Using PET-MAD-S 1.6 in UPET 0.3.1, we calculate the transverse speed of sound of 15 crystals with the rock-salt structure one after another until one reaches 2.744 km/s within 0.100 km/s. The table below lists the volume per atom of each candidate from earlier calculations.

```
candidate  volume per atom (Å³)
CaSe                     26.246
WC                       10.342
LaBi                     36.845
GeSe                     22.405
NaF                      12.147
MgSe                     20.528
LiH                       8.010
LaAs                     29.121
TaC                      11.101
LaO                      17.069
NbC                      11.392
InAs                     22.981
LaSb                     35.095
ScC                      12.836
LuS                      19.393
```

The choice follows a trend from earlier results for crystals with the rock-salt structure: those with a larger volume per atom mostly show a lower transverse speed of sound. For LiH, the first candidate, we obtain a transverse speed of sound of 7.144 km/s. The value exceeds the target, and we choose LaBi, whose volume per atom is larger at 36.845 Å³. It gives 1.717 km/s. The straight line through the last two results meets the target at a volume per atom of about 31.388 Å³, so LaAs, with 29.121 Å³, comes next. It gives 2.709 km/s. This crystal meets the requirement, and no further candidates need checking.